Reaching a set volume per atom in TiNbAlC (P-6m2) by adjusting the biaxial strain in the (0001) plane

At which biaxial strain in the (0001) plane does the volume per atom of TiNbAlC (P-6m2) come to 13.975 Å³, within 0.020 Å³? Calculations with r2SCAN in VASP answer this. At present, the runs are limited to -0.8, 0, +0.8 and +1.6 %.

Starting at 0 % gives a value of 14.144 Å³.

The value so far is too high. Since stretching a crystal usually gives it more volume, the next run uses −0.8 %, which gives 13.987 Å³.

This is within the tolerance, so the search ends here.